Which of 11 crystals of three elements has an effective electron mass of 0.082 mₑ, within 0.020 mₑ? The effective electron mass is calculated for one candidate at a time with PBE in Quantum ESPRESSO. Earlier calculations provide these values of the band gap:

```
candidate  structure  band gap (eV)
MgCd4Se5         R3m           0.71
KH2N          P2_1/m           2.10
Li2SnF6        P-31m           5.00
NaBiSe2         P3m1           1.32
MgZn5O6           R3           1.16
Mg5ZnO6         Cmmm           2.68
GePbCl4         R-3m           2.98
Al4GaN5         C2/m           3.23
GaIn2P3       C222_1           0.72
RbHO            Cmcm           2.86
SrMg2N2        P-3m1           1.73
```

The choice is guided by earlier results for crystals of three elements. In these, a larger band gap mostly comes with a larger effective electron mass. The search starts with Al4GaN5. The result is 0.399 mₑ. The result is above the target. The next candidate should have a smaller band gap. NaBiSe2, at 1.32 eV, gives 0.575 mₑ. The result for NaBiSe2 moved away from the target, against the rule of thumb. The band gap is not all that counts. Since the value lies above the target, MgCd4Se5 is chosen next for its smaller band gap of 0.71 eV. It yields 0.079 mₑ. This crystal is the one sought. The search ends.